**Tuning the lattice parameter a of TaO2 (P4_2/mnm) by pressure**

The aim is to find the pressure that brings the lattice parameter a of TaO2 (P4_2/mnm) to 4.945 Å, to within 0.002 Å. Each run is a calculation with rSCAN in VASP. Calculations are available only at 0, 3, 6 and 9 GPa.

The first run, at 9 GPa, gives 4.914 Å. The value found up to this point is too low. Pressure usually shortens the lattice parameters, so the search moves to 3 GPa, where the result is 4.944 Å. The target is reached within the tolerance, and the search finishes here.